## Finding a chosen volume per atom in one of the crystals of two elements

Goal: find among 13 crystals of two elements one with a volume per atom of 8.17 Å³ within 0.80 Å³. Candidates are calculated one after another using CHGNet 0.3.0+D3(BJ) in the chgnet package. The table lists the mean atomic mass of all candidates, known beforehand.

<table>
<tr><th>candidate</th><th>mean atomic mass (u)</th></tr>
<tr><td>CO2 (C2/c)</td><td>14.7</td></tr>
<tr><td>AlP (zinc blende)</td><td>29.0</td></tr>
<tr><td>GaSe (P-6m2)</td><td>74.3</td></tr>
<tr><td>GaS (P-6m2)</td><td>50.9</td></tr>
<tr><td>ZnS (P6_3mc)</td><td>48.7</td></tr>
<tr><td>AlSb (zinc blende)</td><td>74.4</td></tr>
<tr><td>AlN (rock salt)</td><td>20.5</td></tr>
<tr><td>LiC (Immm)</td><td>9.5</td></tr>
<tr><td>InSe (R3m)</td><td>96.9</td></tr>
<tr><td>BaO (NiAs type)</td><td>76.7</td></tr>
<tr><td>NbN (I4_1md)</td><td>53.5</td></tr>
<tr><td>GeO2 (I4_1/amd)</td><td>34.9</td></tr>
<tr><td>WS2 (P6_3/mmc)</td><td>82.7</td></tr>
</table>

Guide for this search: among crystals of two elements, those with a higher mean atomic mass mostly have a larger volume per atom. This comes from earlier results.

Starting candidate: InSe, with 29.11 Å³.

The result is above the target. CO2 has a lower mean atomic mass (14.7 u) and is tried next. It gives 7.87 Å³.

This is the crystal that was looked for. The search ends here.